**Locating the strain along [0001] under uniaxial stress at which Cd3Te2Se (P3m1) reaches a target minimum direct gap**

Calculations with r2SCAN in VASP determine the strain along [0001] under uniaxial stress at which Cd3Te2Se (P3m1) has a minimum direct gap of 0.67 eV, to within 0.01 eV. The available settings are limited to -1, 0, +1 and +2 %.

Run 1 at -1 % yields 0.75 eV. Run one sat at the edge of the available settings and came out too high. With one side left to search, 0 % is next. Result: 0.71 eV. The last two runs, joined by a straight line, put the target near +1.0 %. The run at +1 %, the closest setting available, gives 0.67 eV. This is within tolerance. The search ends.